**Selecting from crystals of space group I4/mmm that contain oxygen a crystal of given elastic constant C12**

We seek, among 10 crystals of space group I4/mmm that contain oxygen, a crystal with an elastic constant C12 of 121.2 GPa to within 4.0 GPa. Each candidate is calculated in turn with PBEsol, using the unnamed plane-wave code. Earlier calculations provide the mean nearest-neighbour distance for every candidate, as collected below.

| candidate | mean nearest-neighbour distance (Å) |
|---|---|
| Ba3In2Cl2O5 | 2.428 |
| Ba2Fe2H2Se2O | 2.427 |
| Mg4Bi2O | 2.415 |
| Ca4Bi2O | 2.684 |
| CsAgO | 2.338 |
| K2La2Si3O10 | 1.935 |
| Na2La2Si3O10 | 1.896 |
| KAgO | 2.244 |
| Ba8As4H2O | 2.800 |
| Ba3In2O5F2 | 2.335 |

Earlier results for crystals of space group I4/mmm that contain oxygen show that those with a larger mean nearest-neighbour distance mostly have a lower elastic constant C12. This guides the choice among the candidates.

We begin with Na2La2Si3O10, for which the calculation gives 140.0 GPa.

As the last result is too high, we move to K2La2Si3O10, whose mean nearest-neighbour distance is larger at 1.935 Å, and obtain 122.0 GPa.

That agrees with 121.2 GPa within the tolerance, so this crystal is the one we were looking for.